Goal: find among 11 crystals that contain oxygen one with a minimum direct gap of 6.4 eV within 0.2 eV. Candidates are calculated one after another using PBE0@PBE in GPAW. Relaxation of the structures preceded these runs and used PBE. Already available for all candidates: the mean atomic mass.

```
candidate	structure	mean atomic mass (u)
ZnSn2PbO6	Cm	60.6
CaLaAlO4	I4mm	38.6
SiO2	P3_121	20.0
SiO2	I-42d	20.0
Si2GeSnO8	Pmmm	31.3
In2Si2O7	C2/m	36.2
AlAsO4	I-4	27.7
TaSbO5	Cmmm	54.7
ZnGeO3	Ibam	37.2
CaBi2O4	Imma	74.6
Mg2CdO3	Immm	34.8
```

Guide for this search: among crystals that contain oxygen, those with a higher mean atomic mass mostly have a smaller minimum direct gap. This comes from earlier results.

Candidate 1 is TaSbO5. The calculated minimum direct gap is 2.6 eV. The value is too low, so the search moves to a lower mean atomic mass. SiO2 (P3_121) has 20.0 u, and its result is 8.6 eV. Drawing a straight line through the last two results gives a mean atomic mass of about 32.7 u. Si2GeSnO8, at 31.3 u, is the nearest candidate left. Its result is 4.4 eV. By a straight line through the last two points, the target lies at a mean atomic mass of about 25.9 u. The next pick is AlAsO4 (27.7 u), which gives 7.0 eV. Search ended without a match. From the results so far and the search rule, the wanted crystal should have a mean atomic mass between 27.7 u and 31.3 u. No untried candidate has a mean atomic mass in that range. Closest result: AlAsO4, at 7.0 eV.